## Screening crystals of space group I-4m2 by volume per atom

Which of these 14 crystals of space group I-4m2 has a volume per atom of 6.9 Å³, give or take 0.6 Å³? We work through them one by one with PET-OMAD-S+D3(BJ) runs in UPET. Here is the mean atomic mass for every candidate, known before the search:

```
candidate    mean atomic mass (u)
LuYV2O8                      41.1
ZnCd2S3                      64.4
Zn2BeSeS2                    47.1
ZnCd2Se3                     87.9
AlB2N3                       15.1
AlIn2As3                     80.2
Al2BAs3                      48.3
Ga4InSb3As2                  90.9
AlGa2P3                      43.2
Mg4CdS5                      37.0
AlGa2N3                      34.7
SnBiSbS4                     82.5
Cd5Te3Se2                   110.3
Ga4InN5                      46.4
```

The choice is guided by earlier results for crystals of space group I-4m2, where a higher mean atomic mass mostly came with a larger volume per atom.

First candidate: LuYV2O8, with a volume per atom of 12.8 Å³.

Too high, so we chose AlB2N3, with a lower mean atomic mass of 15.1 u. It gives 7.2 Å³.

So this crystal is the one the search was after. Done after two runs.